In this example we search 14 crystals that contain gallium for a Young's modulus of 152 GPa, allowing 3 GPa, and we calculate the Young's modulus of one candidate at a time with PET-OMat-S in UPET 0.3.1. The table below gives the mean nearest-neighbour distance of every candidate, taken from earlier calculations.

| candidate | structure | mean nearest-neighbour distance (Å) |
|---|---|---|
| Al3Ga2As4N | I-4m2 | 2.3347 |
| AlGa3SbAsP2 | Aem2 | 2.4357 |
| Ti3Ga | Fm-3m | 2.7750 |
| GaSb | NiAs type | 2.9100 |
| Al2GaIn2P5 | Imm2 | 2.4190 |
| Al3Ga3As2N4 | Pmm2 | 2.0465 |
| GaIn3P4 | Amm2 | 2.4849 |
| AlGa3Sb2P6 | P1 | 2.4274 |
| Al3Ga4N7 | R3m | 1.9271 |
| Sc3Al3Ga2Ru | P-62m | 2.6765 |
| Ga3InSbAs3 | Pmm2 | 2.5478 |
| AlGa2Sb3 | P3m1 | 2.6914 |
| CeGa2Co2 | I4/mmm | 2.5279 |
| Ga6SbP5 | P3m1 | 2.4074 |

Among crystals that contain gallium, a larger mean nearest-neighbour distance has mostly gone together with a lower Young's modulus in earlier results. We use this trend to decide which candidate to try next. The first candidate is Al3Ga2As4N, and the calculation gives a Young's modulus of 111 GPa. To raise the result, a candidate with a smaller mean nearest-neighbour distance is selected: Al3Ga3As2N4 (2.0465 Å), giving 150 GPa. This crystal thus meets the target of 152 GPa within the tolerance, and the search is complete after two runs.